The goal is a volume per atom of 11.613 Å³, to within 0.050 Å³, among 12 crystals of space group R3 that contain cobalt. Candidates are calculated one after another with SevenNet-l3i5 in SevenNet 0.13.0.

For all candidates, the mean atomic mass is known in advance:

\begin{tabular}{lr}
\hline
candidate & mean atomic mass (u) \\
\hline
CoNi2WO6 & 45.6 \\
MnFeCo6Si8 & 43.1 \\
Co3IrSi3Ge & 65.7 \\
Co3PtSi4 & 60.5 \\
VCo3Si4 & 42.5 \\
Fe4Co3 & 57.2 \\
Co3PtSi3Ge & 66.1 \\
CoNi2TeO6 & 40.0 \\
Co3RuSi3Ge & 54.3 \\
Co3NiSi3Ge & 49.0 \\
CoNi2SO6 & 30.4 \\
FeCo3Si4 & 43.1 \\
\hline
\end{tabular}

The mean atomic mass serves as a guide here, since earlier results for crystals of space group R3 that contain cobalt show that a higher mean atomic mass mostly comes with a larger volume per atom. MnFeCo6Si8 comes first and gives 10.964 Å³. Below the target. Next is Fe4Co3, whose mean atomic mass is higher at 57.2 u, with a result of 11.589 Å³. The crystal fits the target 11.613 Å³. The search is finished.